It is to be found which of 10 crystals of space group I-42m that contain phosphorus reaches a maximum zone-centre phonon frequency without LO shift of 347.40 cm⁻¹ to within 10.00 cm⁻¹. For this, GFN1-xTB calculations in tblite 0.8.0 are run on one candidate at a time.

Values of bulk modulus from earlier calculations are given below for each candidate.

```
candidate,bulk modulus (GPa)
Ga4SbAs2P,60
Al4As3P,68
Ga4SbAsP2,63
Al4SbAsP2,70
In4SbP3,63
Al4AsP3,69
InB3P4,120
In4As3P,56
In4AsP3,64
B4AsP3,159
```

In choosing candidates, use is made of earlier results for crystals of space group I-42m that contain phosphorus, in which a higher maximum zone-centre phonon frequency without LO shift was mostly found where the bulk modulus was higher. A first calculation was made for Al4As3P, giving 395.62 cm⁻¹. The last result lies above the target, which points to a crystal with a lower bulk modulus. In4As3P, at 56 GPa, produces 323.76 cm⁻¹. According to a straight line through the last two results, a bulk modulus of about 60 GPa is needed. The nearest remaining candidate, Ga4SbAs2P (60 GPa), gave 300.68 cm⁻¹. With Ga4SbAs2P, the result moved in the wrong direction, contrary to the rule of thumb. The bulk modulus alone is evidently not decisive, and the search was carried on. Since the result was too low, In4AsP3 was chosen next for its higher bulk modulus of 64 GPa. A value of 341.81 cm⁻¹ was obtained. With this result, the crystal sought is identified, and the search is stopped.